## Matching a chosen defect formation energy within a set of point defects in crystals that contain boron

Which of these 11 point defects in crystals that contain boron reaches a defect formation energy of 9.94 eV, to within 0.20 eV? To find out, we run PBE calculations in GPAW 26.7.0, one crystal after another. Each candidate's maximum shift of a host atom is known from previous calculations and is listed below.

| candidate | crystal structure | defect | max. shift of a host atom (Å) |
|---|---|---|---|
| LaB6 | Pm-3m | La interstitial, cell of 29 atoms | 1.19 |
| AlBP2 | Pm | P vacancy (site 4 of 6), cell of 23 atoms | 0.96 |
| Al3GaB2As6 | Cm | As vacancy (site 2 of 6), cell of 35 atoms | 0.48 |
| LaB4C2 | Amm2 | La vacancy, cell of 27 atoms | 0.09 |
| B2TeS2 | – | Te vacancy, sheet, cell of 34 atoms | 0.18 |
| GaB2As3 | Imm2 | B vacancy, cell of 29 atoms | 0.26 |
| WB2 | P6_3/mmc | W vacancy, cell of 47 atoms | 0.10 |
| AlB2N3 | Cm | N vacancy (next to 2 B), cell of 29 atoms | 0.45 |
| VMnB4 | Pmmm | Mn vacancy, cell of 23 atoms | 0.06 |
| AlBPN | P3m1 | B-on-P antisite, −1% biaxial strain in the (0001) plane, cell of 36 atoms | 0.26 |
| B2SeC | R3m | Se vacancy, cell of 27 atoms | 0.33 |

The search draws on a trend seen in earlier results for point defects in crystals that contain boron: a larger maximum shift of a host atom mostly comes with a higher defect formation energy.

The first candidate is the Mn vacancy in VMnB4, and its defect formation energy comes out at 1.03 eV. The result is below the target. Next is the La interstitial in LaB6, whose maximum shift of a host atom is larger at 1.19 Å, and it comes out at 10.02 eV. The result lies within the tolerance, which makes this crystal the answer.